At which biaxial strain in the (001) plane does the maximum zone-centre phonon frequency without LO shift of SnO (P4/nmm) reach 389.41 cm⁻¹, within 3.00 cm⁻¹? PBE+D3(BJ) calculations in VASP answer this. Calculations are available only at 0, +1.2, +2.4 and +3.6 %.

The first run, at 0 %, gives 451.32 cm⁻¹. Because the first run, at the end of the range, gave too high a value, all remaining candidates lie on one side. The next is +2.4 %, with a result of 409.24 cm⁻¹. The last two results, joined by a straight line, point to about +3.5 %. At +3.6 %, the nearest setting, the result is 389.00 cm⁻¹. With this run the target of 389.41 cm⁻¹ is reached within the tolerance, after three runs in all.